Among 13 films that contain rubidium, I look for one with an ionisation energy of 4.72 eV, within 0.10 eV, calculating one candidate at a time with HSE06@PBE in GPAW 26.7.0. The geometries are those relaxed with PBE, a separate step with another method.

We already have the band gap for every candidate from earlier calculations. They are:

```
candidate            crystal structure                     film  band gap (eV)
RbNaICl(110)                      P4mm                   12.9 Å           4.76
RbAuBr3(010)                      C2/m                   11.2 Å           1.64
Rb2S(111)                            –   9 Å, Rb at the surface           2.58
Cs4RbF5(010)                      C2/m                    4.3 Å           6.25
Cs3RbAg2Au6Se6(010)                  –  11 Å, Ag at the surface           1.91
Rb5H4Cl(001)                    I4/mmm                    9.3 Å           3.46
RbLaO2(11-20)                     R-3m                    5.6 Å           2.70
CsRbS(111)                           –   9 Å, Cs at the surface           2.35
Rb2K3F5(001)                         –  14 Å, Rb at the surface           6.55
CsRbGa2S4(100)                      C2                   17.7 Å           3.60
RbNaHI(110)                       P4mm                    9.2 Å           4.06
RbKS(111)                            –    9 Å, K at the surface           2.76
CsRbI2(11-20)                     R-3m                    8.1 Å           4.09
```

Earlier results for films that contain rubidium show that those with a larger band gap mostly have a higher ionisation energy, and I use that to guide the choice.

RbLaO2(11-20) goes first, at 3.85 eV.

Too low, so I move to a larger band gap. CsRbGa2S4(100) has 3.60 eV and comes out at 5.81 eV.

Going by a straight line through the last two results, the target lies near a band gap of 3.10 eV. The closest remaining candidate is RbKS(111), at 2.76 eV, which gives 4.03 eV.

A straight line through the last two results puts the target at a band gap of about 3.09 eV. Of the crystals left, Rb5H4Cl(001) comes nearest (3.46 eV), and it gives 4.27 eV.

I have no untried candidate left in the range that matters. The data and the search rule put the band gap of the wanted crystal between 3.46 eV and 3.60 eV, yet every remaining crystal lies outside that window. Rb5H4Cl(001) comes closest with 4.27 eV.